### Searching among crystals of space group I4mm for a given band gap

Our task is to find, among 8 crystals of space group I4mm, a crystal whose band gap equals 0.458 eV within 0.100 eV. Calculations with HSEsol in VASP 6.6.1 are carried out for one candidate at a time. All structures entered the calculations in the form obtained from an earlier relaxation with PBEsol.

For all candidates, the mean atomic mass is known in advance. The values are as follows.

| candidate | mean atomic mass (u) |
|---|---|
| CdSnPb3S5 | 101.30 |
| Ca4SbPO | 47.01 |
| HfTiPb2O6 | 73.68 |
| LuScInN3 | 62.79 |
| KLaTiO4 | 41.41 |
| BaSrTiO4 | 48.12 |
| HgSnPb3S5 | 110.12 |
| BaTiPbO4 | 65.20 |

For crystals of space group I4mm, earlier results indicate that the band gap is mostly smaller where the mean atomic mass is higher. The choice of candidate is guided accordingly.

1. For HfTiPb2O6, the first candidate, the band gap is found to be 3.360 eV.
2. Too high a value calls for a higher mean atomic mass. The next candidate is HgSnPb3S5, at 110.12 u, and it yields 0.000 eV.
3. A linear estimate from the last two results places the target near a mean atomic mass of 105.15 u. The closest remaining candidate is CdSnPb3S5, with 101.30 u. It yields 0.492 eV.

This crystal is therefore the one sought, and the search ends here.